Our target is a density of 3.60 g/cm³, within 0.08 g/cm³, among 10 crystals that contain bromine. Candidates are calculated one at a time with SCAN in VASP.

The mean atomic mass is already known for every candidate and is listed below.

| candidate | structure | mean atomic mass (u) |
|---|---|---|
| KBrO3 | R3m | 33.4 |
| KBaI2Br | P4/mmm | 102.0 |
| Mg2PBr | P3m1 | 39.9 |
| CsCaBr3 | cubic perovskite | 82.5 |
| CsPbBr3 | Pnma | 116.0 |
| RbBr | rock salt | 82.7 |
| CsSnI2Br | P4/mmm | 117.1 |
| K2PdBr4 | P4/mmm | 72.0 |
| Ag2PbPBr | Cmmm | 106.8 |
| KCdI2Br | P4/mmm | 97.0 |

Earlier work on crystals that contain bromine shows that their mean atomic mass and density mostly rise together: a higher mean atomic mass tends to mean a higher density. This informs our choice.

The search starts with CsCaBr3, which gives 3.72 g/cm³. Being above the target, this calls for a candidate with a lower mean atomic mass. K2PdBr4, at 72.0 u, gives 3.58 g/cm³. This is close enough to 3.60 g/cm³ to satisfy the tolerance, and we take this crystal as the result.